The aim is to find the share of Se replaced by S at which the density of GaCuSe2 (P4/mmm) reaches 6.75 g/cm³, within 0.07 g/cm³. Calculations with PBEsol in GPAW 26.7.0 are used to answer this. Because the runs were restricted to 0, 25, 50, 75 and 100 %, intermediate settings are not considered here.

The first run, at 100 %, gives 5.31 g/cm³. Because the opening run at the extreme end of the range already produced a value below the target, the search could move in one direction only. At 50 % the result was 6.08 g/cm³. A straight line through the last two runs reaches the target at about 6 %. The nearest available setting is 0 %, which gives 6.75 g/cm³. That value is acceptable, and the search is complete.